Which of the crystals of space group R-3m has the wanted Debye temperature

Among 15 crystals of space group R-3m, I look for one with a Debye temperature of 596.67 K, within 20.00 K, calculating one candidate at a time with PET-MAD-S 1.6 in UPET 0.3.1. From earlier calculations, the candidates have the following values of mean nearest-neighbour distance.

```
candidate    mean nearest-neighbour distance (Å)
Ge3Sn3N8                                    2.04
ZnGeN2                                      2.08
Mg5Te3Se2                                   2.86
Hg2SeS                                      2.81
KLaTe2                                      3.32
Sn2Pb3Se3S2                                 3.00
MoSn3S8                                     2.50
GaAs                                        2.45
Zn6Bi3As                                    2.62
Cs2HF                                       3.05
Hf5CN4                                      2.26
W2Mo5                                       2.73
ZnSnSe2                                     2.77
RbLuF4                                      2.28
Sr2AsBr                                     3.14
```

I let earlier results for crystals of space group R-3m guide the choice. In those, the Debye temperature is mostly lower where the mean nearest-neighbour distance is larger.

1. For Hg2SeS, the first candidate, the Debye temperature comes out at 151.54 K.
2. The value is too low. Next is Ge3Sn3N8, with a smaller mean nearest-neighbour distance of 2.04 Å, and it gives 601.61 K.

It falls within the tolerance, so this crystal is the one, found after two runs.